A target Fermi velocity among crystals of space group F-43m that contain tin

We search among 10 crystals of space group F-43m that contain tin for one with a Fermi velocity of 5.428 ×10⁵ m/s within 0.200 ×10⁵ m/s, computing one candidate at a time with r2SCAN in VASP 6.6.1. The crystal structures stem from an earlier relaxation with PBE.

We start from the mean atomic mass, which is known for all candidates:

| candidate | mean atomic mass (u) |
|---|---|
| NiCu2Sn | 76.1 |
| Au2PdSn | 154.8 |
| CoCuAgSn | 87.3 |
| InAu2Sn | 156.9 |
| MnAlPtSn | 98.9 |
| AgAu2Sn | 155.1 |
| AgPd2Sn | 109.9 |
| MnAlCoSn | 64.9 |
| CuAgPdSn | 99.1 |
| CuAgAuSn | 121.8 |

Among crystals of space group F-43m that contain tin, a higher mean atomic mass mostly goes with a higher Fermi velocity, according to earlier results. We use this to pick the next candidate.

For Au2PdSn, the first candidate, we obtain a Fermi velocity of 9.133 ×10⁵ m/s. This is too high, so we take a crystal with a lower mean atomic mass next: MnAlPtSn, whose mean atomic mass is 98.9 u. It gives 5.592 ×10⁵ m/s. That is within the tolerance, so the search has found its crystal.